## Tuning the lattice parameter a of HgS (zinc blende) by share of Hg replaced by Cd

Find the share of Hg replaced by Cd at which HgS (zinc blende) has a lattice parameter a of 5.875 Å, within 0.003 Å. The runs use PBEsol in VASP. We may compute the crystal at 0, 25, 50, 75 and 100 % and at no other setting.

Start at 100 %: the result is 5.833 Å. Since the first run sat at the end of the range and came out too low, the search can move in one direction only. Step: 75 %, giving 5.847 Å. The last two runs, joined by a straight line, meet the target at about 25 %. At 25 %, the nearest setting, the result is 5.875 Å. Close enough to 5.875 Å, within the tolerance. Done.